We searched 12 crystals of space group Pmm2 for a shear modulus of 99 GPa (tolerance 4 GPa), calculating one candidate after another with PET-MAD-S 1.6 in UPET. The table gives the mean nearest-neighbour distance of each candidate, taken from earlier calculations.

| candidate | mean nearest-neighbour distance (Å) |
|---|---|
| Ag6SnBi | 2.9494 |
| TiTaVMoSi8 | 2.4796 |
| Zn4TeSe3 | 2.4804 |
| Al2Ga4AsP5 | 2.3735 |
| HfTiNb2N4 | 2.1615 |
| TiIr4RuW2 | 2.6773 |
| InAg6Bi | 2.9428 |
| In2Ag3Au3 | 2.8680 |
| Al3InSb2AsP | 2.5134 |
| TiV2MoSi8 | 2.4647 |
| TaNb3Sb4 | 2.7987 |
| ZnGeCS | 2.0621 |

For crystals of space group Pmm2, earlier results show that a larger mean nearest-neighbour distance mostly goes with a lower shear modulus. The choice of candidate follows this.

The first candidate is Al3InSb2AsP, with a shear modulus of 30 GPa. Since the value falls short, we chose HfTiNb2N4, with a smaller mean nearest-neighbour distance of 2.1615 Å, and obtained 185 GPa. A straight line through the last two results puts the target at a mean nearest-neighbour distance of about 2.3567 Å. Of those left, Al2Ga4AsP5 comes nearest (2.3735 Å), and it gives 47 GPa. No crystal was found. On the evidence gathered and the rule steering the search, the mean nearest-neighbour distance ought to lie between 2.1615 Å and 2.3735 Å, and no untried candidate has a mean nearest-neighbour distance in that range. The best result was Al2Ga4AsP5's, at 47 GPa.